The target is a lattice thermal conductivity at 300 K of 32.56 W/(m K) ± 0.20 W/(m K) for AlInO3 (R3m). The biaxial strain in the (0001) plane is varied and each setting is evaluated with PBEsol in VASP. Calculations are available only at the following settings: -1.5, -1, -0.5 and 0 %.

The first run, at 0 %, gives 28.33 W/(m K). With the first result, obtained at the end of the range, lying below the target, the remaining candidates all lie on one side. −1 % follows and yields 31.17 W/(m K). The linear estimate is −1.49 %. The nearest setting, −1.5 %, is calculated next and gives 32.56 W/(m K). This lies within the tolerance, and the search ends.

The runs, in chronological order, are summarized in the following table.

```
strain (%)	lattice thermal conductivity at 300 K (W/(m K))
0	28.33
-1	31.17
-1.5	32.56
```